For In2SiGeO7 (Cm), the band gap depends on the biaxial strain in the (010) plane. Using PBE0@PBE in GPAW, we search for the biaxial strain in the (010) plane that gives 4.482 eV, within 0.020 eV. The crystal structures were relaxed beforehand with PBE. Consider only -2.4, -1.2, 0, +1.2 and +2.4 %, since runs at any other setting are not possible here.

At +1.2 %, the calculation yields 4.630 eV. Since the value is too high and one run does not fix the direction, a second point is taken at 0 %. It gives 4.704 eV. From the last two runs, a linear estimate gives +3.6 %. The run at the nearest setting, +2.4 %, yields 4.496 eV. The value is accepted. In total, three runs were made.